The question is which of 10 crystals that contain aluminium has an elastic constant C11 of 95.3 GPa, within 1.0 GPa. I calculated the elastic constant C11 for one candidate at a time, with PBE+D3(BJ) in the unnamed code.

I looked up the formation energy for each candidate in earlier calculations. The table below lists them.

| candidate | formation energy (eV/atom) |
|---|---|
| Al4Te2SeS (P3m1) | -0.4816 |
| Al2TeSe (R3m) | -0.4413 |
| Al4B4AsP3N4 (P-6m2) | -0.3748 |
| Al2SeS (P-3m1) | -0.7817 |
| Al2SeS (P-6m2) | -0.7811 |
| Al2SeS2 (P-3m1) | -0.8340 |
| Al4TeSeS2 (P3m1) | -0.6452 |
| Al4Se3S (P3m1) | -0.7152 |
| AlGaTe2 (P3m1) | -0.3045 |
| AlSbTeSe2 (R3m) | -0.3729 |

Earlier results for crystals that contain aluminium show that those with a higher formation energy mostly have a lower elastic constant C11. I used that to choose among the candidates.

1. The search began with Al2SeS (P-3m1). That gives 101.4 GPa.
2. Too high, so I picked Al2SeS (P-6m2), whose formation energy is higher at -0.7811 eV/atom. Its result is 101.4 GPa.
3. The value is too high. Next came Al4Se3S, with a higher formation energy of -0.7152 eV/atom. That gives 96.8 GPa.
4. A straight line through the last two results puts the target at a formation energy of about -0.6937 eV/atom. Al4TeSeS2 comes nearest among those left, at -0.6452 eV/atom. It gives 94.8 GPa.

So this is the crystal that meets 95.3 GPa.